Which of 9 crystals that contain molybdenum had a mean nearest-neighbour distance of 2.200 Å, to within 0.030 Å, was determined by calculating one candidate at a time with SevenNet-0 in SevenNet 0.13.0. The candidates and their known values of mean atomic mass were as follows.

| candidate | structure | mean atomic mass (u) |
|---|---|---|
| WMoC2 | P-6m2 | 76.0 |
| MoSiGe | I4mm | 65.6 |
| NbPt6Mo | P-6m2 | 169.9 |
| MoPb2O5 | C2/m | 73.8 |
| W2Mo | I4/mmm | 154.5 |
| NiMo2 | fluorite | 83.5 |
| La2FeMoSn2 | P-4m2 | 111.2 |
| CrW2MoN4 | P-3m1 | 71.5 |
| NbW2Mo | P2/m | 139.1 |

In earlier results for crystals that contain molybdenum, those with a higher mean atomic mass had mostly shown a larger mean nearest-neighbour distance. The candidates were selected on this basis.

CrW2MoN4 was calculated first and gave 2.141 Å.

Since the value was below the target, the search moved to a higher mean atomic mass with WMoC2, at 76.0 u, which gave 2.198 Å.

With this result, the crystal that had been sought was found after two runs.